# Finding the strain along [010] under uniaxial stress that gives ZrHf3N4 (C2/m) a chosen volume per atom

We want to find the strain along [010] under uniaxial stress at which ZrHf3N4 (C2/m) has a volume per atom of 11.790 Å³, give or take 0.020 Å³. To get there we run r2SCAN calculations in VASP 6.6.1. Keep in mind that runs are possible only at -3, -1.5, 0, +1.5 and +3 %, and at no other setting.

We begin at 0 %, which gives 11.631 Å³. The result is too low. It helps to recall that stretching a crystal usually gives it more volume. Following that, we try +1.5 %, which gives 11.708 Å³. A straight line through the two most recent points crosses the target at about +3.1 %. Running at the nearest setting, +3 %, gives 11.784 Å³. That is within the tolerance, and the search stops after three runs.